The pressure at which In2CuPS2 (I-4m2) reaches the wanted lattice parameter c

You wanted to know what pressure brings the lattice parameter c of In2CuPS2 (I-4m2) to 16.295 Å, give or take 0.030 Å. I ran PET-OMat-S calculations in UPET 0.3.1 to find out. The calculations can only be run at 0, 1.5, 3, 4.5 and 6 GPa.

I started at 0 GPa, which gave 16.752 Å. Because pressure usually shortens the lattice parameters, a value that is too high tells you which side of the range to search. I therefore went to 1.5 GPa and got 16.588 Å.

Fitting a straight line to the last two runs points to about 4.2 GPa. The run at 4.5 GPa, as close to that as the settings allow, gave 16.304 Å. That falls within the tolerance, so no further runs were needed.